This section determines the biaxial strain in the (0001) plane at which Co7Ir (P-6m2) has a density of states near the Fermi level of 0.928 states/eV per atom, to within 0.005 states/eV per atom, using PBEsol calculations in Quantum ESPRESSO 7.5. Only a fixed set of settings could be run, namely -1.5, 0, +1.5 and +3 %.

I began at 0 %, which gave 0.949 states/eV per atom.

The value was too high. Since one run alone does not indicate the direction, a second run followed at +3 %, giving 1.037 states/eV per atom.

Moving in that direction increased the distance from the target, so the next setting was -1.5 %, on the other side. It gave 0.927 states/eV per atom.

The result meets the target of 0.928 states/eV per atom within the tolerance, which ended the search after three runs.

An interpolation between the runs places the exact value of 0.928 states/eV per atom at about -1.43 %.